Finding the biaxial strain in the (001) plane at which MnO2 (rutile) reaches a target volume per atom

The task is to find the biaxial strain in the (001) plane at which MnO2 (rutile) has a volume per atom of 8.87 Å³, to within 0.01 Å³. Each run uses PBEsol in VASP. Runs can only be done at -1.5, -1, -0.5 and 0 %. Nothing in between is available.

The search begins at 0 %, with a result of 9.04 Å³.

So far the result is too high. It is known that stretching a crystal usually gives it more volume. This points to -0.5 % as the next setting, and it gives 8.98 Å³.

A straight line through the two latest runs crosses the target at about -1.42 %. The run at -1.5 %, nearest to this, gives 8.87 Å³.

The target of 8.87 Å³ is met within the tolerance, and the search finishes after three runs.